The target is a formation energy of -0.5550 eV/atom, within 0.0700 eV/atom, and the candidates are 13 crystals that contain germanium. Calculations with r2SCAN in the unnamed plane-wave code are run for one candidate after another. The following table gives the volume per atom of the candidates, as obtained in earlier calculations.

```
candidate            volume per atom (Å³)
Cd2SiGeAs2P2 (C2)                  23.171
Pd2Pt2SiGe (Cm)                    15.956
Si4Ge3SnPb3C5 (Pm)                 18.012
Si3GeO8 (C2)                       14.326
GeBi2Te2S2 (I-4m2)                 29.903
BaAl2AuGe (I4mm)                   22.461
TiMoSi2Ge2 (F222)                  14.582
Si4Ge3Sn4C5 (Pm)                   16.983
Tl2GeTe (I-42d)                    35.251
Si3Ge3N8 (C2)                      10.380
ZrRu6Si3Ge3 (P-6m2)                14.915
Zr2Ge2SeO (P4mm)                   17.161
NbGe2 (I4/mmm)                     16.265
```

The choice of candidates is guided by earlier results for crystals that contain germanium: there, a larger volume per atom mostly comes with a higher formation energy.

1. Starting with Si3GeO8, the calculated formation energy is -2.6919 eV/atom.
2. The last result falls short of the target, so GeBi2Te2S2 is calculated next, with a larger volume per atom of 29.903 Å³. It gives -0.0618 eV/atom.
3. To bring the value down, the next candidate should have a smaller volume per atom. The choice is Cd2SiGeAs2P2, at 23.171 Å³, which gives -0.2003 eV/atom.
4. The last result exceeds the target, so BaAl2AuGe is calculated next, with a smaller volume per atom of 22.461 Å³. It gives -0.6115 eV/atom.

This crystal is the one that was looked for, so the search ends here.